This record asks which of 13 crystals of space group P6/mmm has a density of 6.3 g/cm³, to within 0.3 g/cm³. The density is calculated for one candidate at a time with PBEsol in VASP.

For reference, the mean atomic mass of every candidate is given below.

| candidate | mean atomic mass (u) |
|---|---|
| BaGa2 | 92 |
| YZn5 | 69 |
| Na3N | 21 |
| YRh5 | 101 |
| HfNb3B8 | 45 |
| FeNiGe2 | 65 |
| KAu5 | 171 |
| TiTaB4 | 45 |
| CaNi5 | 56 |
| LaRh3B2 | 78 |
| BaHfIr6Si4 | 132 |
| HfBe5 | 37 |
| TaGa2 | 107 |

Among crystals of space group P6/mmm, a higher mean atomic mass has mostly gone with a higher density in earlier results. The search used this as a guide. The search begins with TiTaB4, whose density comes out at 8.7 g/cm³. The value is above the target, so Na3N is chosen for its lower mean atomic mass of 21 u. Its result is 1.7 g/cm³. Taking the last two results as points on a straight line places the target at a mean atomic mass near 37 u. With 37 u, HfBe5 is the nearest remaining candidate. It gives 6.2 g/cm³. That matches 6.3 g/cm³ closely enough, so the search stops after three runs.